Finding a chosen product of resistivity and mean free path among crystals that contain lanthanum

Which of 9 crystals that contain lanthanum has a product of resistivity and mean free path of 11.34 ×10⁻¹⁶ Ω m², within 0.20 ×10⁻¹⁶ Ω m²? The product of resistivity and mean free path is calculated for one candidate at a time. The calculations use PBE in VASP.

The Fermi velocity of every candidate is known from earlier calculations. Here they are.

```
candidate           mean Fermi velocity (×10⁵ m/s)
LaIn3 (Cu3Au type)                           5.915
LaSe (rock salt)                             6.517
LaS (rock salt)                              6.774
LaGa2 (P6/mmm)                               4.766
LaSn3 (Cu3Au type)                           5.941
LaTl3 (Cu3Au type)                           5.872
LaC2 (I4/mmm)                                7.108
LaMg (CsCl type)                             3.431
LaTe (rock salt)                             6.164
```

Earlier results cover crystals that contain lanthanum. In them, the product of resistivity and mean free path is mostly smaller where the Fermi velocity is higher. This helps decide which candidate to try.

The first candidate is LaIn3. Its product of resistivity and mean free path comes out at 12.25 ×10⁻¹⁶ Ω m². Too high. The next candidate needs a higher Fermi velocity. That is LaSe, at 6.517 ×10⁵ m/s. Its result is 12.03 ×10⁻¹⁶ Ω m². The result is above the target. A crystal with a higher Fermi velocity is needed. LaS has a Fermi velocity of 6.774 ×10⁵ m/s, and it gives 11.25 ×10⁻¹⁶ Ω m². LaS gives 11.25 ×10⁻¹⁶ Ω m². This meets the target of 11.34 ×10⁻¹⁶ Ω m². The search took three runs.